Finding the pressure that gives HfN (rock salt) a chosen volume per atom

Here the task is to find the pressure that brings the volume per atom of HfN (rock salt) to 11.17 Å³, with a tolerance of 0.05 Å³. The runs are done with PBE in the unnamed code. Runs are possible at -2, -1, 0, 0.9, 2.1, 4.5, 9, 15 and 22.5 GPa, and at no other settings.

I begin at 0 GPa, which gives 11.76 Å³.

The value so far is too high. Since pressure lowers the volume per atom, I move to 9 GPa, which gives 11.39 Å³.

From a straight line through the two latest points I estimate about 14.35 GPa. So I run at 15 GPa, the nearest setting available, and find 11.17 Å³.

That is within the tolerance, so I stop here.

Here I summarise all of the runs above, keeping the order in which I made them.

| pressure (GPa) | volume per atom (Å³) |
|---|---|
| 0 | 11.76 |
| 9 | 11.39 |
| 15 | 11.17 |